Which number of layers yields the wanted band gap in WO2 (P6_3/mmc)

Which number of layers gives WO2 (P6_3/mmc) a band gap of 1.148 eV? A deviation of up to 0.010 eV is accepted. The band gap is calculated with PBE in CP2K 2026.2. Before these calculations, each structure was relaxed with rev-vdW-DF2. Calculations can be done for 1, 2, 3 and 4 layers and for no other setting.

At 1 layer, the result is 1.412 eV.

The result is too high, and the first run sat at the edge of the range. So only one direction is left. Running 3 layers gives 1.154 eV. This is within the tolerance. The search ends.